We want to find the biaxial strain in the (0001) plane at which GeSiC2 (R3m) has a basal-plane lattice thermal conductivity at 300 K of 136.8 W/(m K), to within 4.0 W/(m K), using PBEsol in GPAW. The settings open to us are 0, +1, +2 and +3 %, and no runs are possible in between.

The search begins at 0 %, where the value is 212.6 W/(m K). Since the extreme setting we began with gave a value that was too high, the search could only proceed in one direction. Running +1 % next gave 187.4 W/(m K). A linear estimate based on the last two runs suggests about +3.0 %, so the next run is at +3 %, which comes out at 139.1 W/(m K). The result is within the tolerance, which completes the search after three runs.